### Search over strain along [110] under uniaxial stress for a target uniaxial stress in CdTe (zinc blende)

Our aim was to locate the strain along [110] under uniaxial stress at which CdTe (zinc blende) has a uniaxial stress of -0.965 GPa, allowing a deviation of 0.090 GPa, and we did this through a series of PBE calculations in CP2K 2026.2. Our runs are restricted to -2.4, -1.2, +1.2 and +2.4 %, which means any answer must come from among these points.

The search opened with a run at +2.4 %, which gave 0.842 GPa. Since more stretching needs more tensile stress, and the value found so far was too high, the search shifted to +1.2 %, where the result was 0.431 GPa.

The last two runs, joined by a straight line, point to about -2.9 %. At -2.4 %, the nearest setting we could use, the calculation gave -0.911 GPa. Since this is within the tolerance, the search was complete.